Setting the lattice parameter c of ZnCu2GeS4 (I-42m) by varying the share of S replaced by Cl

The aim is the share of S replaced by Cl at which ZnCu2GeS4 (I-42m) has a lattice parameter c of 10.53 Å, to within 0.01 Å. Calculations use PBEsol in the unnamed code. The available settings are 0, 3.12, 5 and 12.5 %. No other setting can be run.

The first run, at 12.5 %, gives 10.65 Å.
The search began at the limit of the available settings, and the result there was too high. With only one direction left open, the next run took 5 % and returned 10.57 Å.
The last two runs, joined by a straight line, point to about 1.2 %. At 0 %, the nearest available setting, the result is 10.53 Å.
That result is within the tolerance, and the search stops after three runs.